# Identifying a crystal of suitable formation energy among crystals of space group P3m1 that contain silver

The search covers 10 crystals of space group P3m1 that contain silver and seeks a formation energy of 0.14 eV/atom, within 0.03 eV/atom. The formation energy of each candidate is calculated separately with LDA in VASP. The volume per atom of the candidates, as obtained in earlier calculations, is summarised in the following table.

```
candidate   volume per atom (Å³)
ScAgO2                     14.39
CoCuAgIr                   13.00
Co2Cu11Ag3                 11.95
Cu5AgCl6                   18.55
Ni2Cu11Ag3                 11.94
AlGaAg2Te4                 29.57
AlAgTe2                    29.67
TiAl2Ag                    15.75
InAgAu3                    19.28
Al3CuAg                    15.59
```

For crystals of space group P3m1 that contain silver, earlier results indicate that the volume per atom and the formation energy mostly move in opposite directions: a larger volume per atom tends to accompany a smaller value of formation energy. The choice of candidates follows this.

The search starts with TiAl2Ag, whose formation energy comes out as −0.07 eV/atom. The result lies below the target. The search therefore moves to ScAgO2, whose volume per atom is smaller at 14.39 Å³, and obtains −2.16 eV/atom. The result for ScAgO2 moved away from the target, against the rule of thumb, so the volume per atom does not account for everything. The search continues. Because the result is too low, Ni2Cu11Ag3 is calculated next. Its volume per atom of 11.94 Å³ is smaller, and it yields 0.11 eV/atom. With this result the search for a crystal matching 0.14 eV/atom is complete.